**Target degree of spin polarisation near the Fermi level in crystals of space group P4mm: candidate search**

Among 17 crystals of space group P4mm, one with a degree of spin polarisation near the Fermi level of 69 % ± 3 % is sought. Each candidate is calculated in turn, using PBE in CP2K. Structures: relaxed with PBEsol prior to these calculations. Candidates and their known mean atomic mass:

| candidate | mean atomic mass (u) |
|---|---|
| InFeCuMo | 82.54 |
| Mn3GaCo3Ge | 60.50 |
| Al3CoNiRh | 50.25 |
| Mn3Ni2Pt3 | 108.43 |
| Mn2Cu2SbAs | 72.27 |
| Mg2MnZnO4 | 29.12 |
| Mn2Au2SbAs | 116.75 |
| MgFeCuMo | 59.91 |
| Mn3Fe3Sn2 | 71.22 |
| Mn3In2Ru3C2 | 72.17 |
| BaYCrCuO5 | 46.86 |
| PtRuSiGe | 99.22 |
| MnFeNiPt | 91.14 |
| BaYMnCuO5 | 47.19 |
| CrFeCu2Sb2 | 79.74 |
| TiSbO3 | 43.52 |
| VPbO3 | 61.23 |

The choice relies on earlier results for crystals of space group P4mm: where the mean atomic mass is higher, the degree of spin polarisation near the Fermi level is mostly lower. CrFeCu2Sb2 is calculated first: 45 %. Below target. Mn3GaCo3Ge, whose mean atomic mass is lower at 60.50 u, gives 9 %. The result for Mn3GaCo3Ge moved away from the target, against the rule of thumb. Mean atomic mass is not all that counts. The search continues. The next candidate, TiSbO3, has a lower mean atomic mass of 43.52 u, since the last result was too low. It gives 67 %. This crystal satisfies the search for 69 %. Total: three runs.